Which of 11 crystals that contain barium comes to an elastic constant C13 of 63.10 GPa, give or take 3.00 GPa? To find out, PET-MAD-S 1.6 calculations in UPET 0.3.1 are run for one candidate at a time.

The table below lists the mean nearest-neighbour distance for each candidate, taken from earlier calculations.

```
candidate           mean nearest-neighbour distance (Å)
Ba3NiO4 (I4/mmm)                                 2.2122
BaLiSb (P-6m2)                                   3.0817
BaAu4S6 (R-3m)                                   2.4888
Ba2HfNbO6 (P4/mmm)                               2.2291
BaPbCl2F2 (R-3m)                                 2.8273
BaSn2P2 (I4/mmm)                                 2.8811
Ba2TiMoO6 (P4/mmm)                               2.1601
BaPd2CS (P4mm)                                   2.4441
Ba2TaInO6 (P4/mmm)                               2.1809
BaBi2 (P6/mmm)                                   3.3946
BaClF (P4/nmm)                                   2.8448
```

For crystals that contain barium, earlier calculations indicate that where the mean nearest-neighbour distance is larger, the elastic constant C13 is mostly lower. This trend steers the search. The search opens with Ba2HfNbO6, for which the result is 87.71 GPa. To bring the result down, a crystal with a larger mean nearest-neighbour distance is needed, and BaAu4S6, with a mean nearest-neighbour distance of 2.4888 Å, gives 20.73 GPa. To bring the result up, a crystal with a smaller mean nearest-neighbour distance is needed, and BaPd2CS, with a mean nearest-neighbour distance of 2.4441 Å, gives 37.40 GPa. The search ends here without a match. Taken together, the results so far and the rule that guided the search place the mean nearest-neighbour distance of the wanted crystal between 2.2291 Å and 2.4441 Å, yet none of the untried candidates falls in that range. The closest value found was that of Ba2HfNbO6, at 87.71 GPa.